## ZnPt (P4/mmm): setting the bulk modulus with the pressure

Using PET-OMAD-S in UPET, we look for the pressure that brings the bulk modulus of ZnPt (P4/mmm) to 212.09 GPa, with a tolerance of 2.00 GPa. The available settings are limited to 0, 2.5, 5 and 7.5 GPa.

The first calculation is done at 0 GPa. It comes out at 186.83 GPa. The value from the first run, made at one end of the range of settings, is too low. The remaining candidates all lie on one side of it. Taking 5 GPa next, we get 212.51 GPa.

The result falls within the tolerance, so the search is finished after two runs. An interpolation between the runs puts exactly 212.09 GPa at about 4.92 GPa.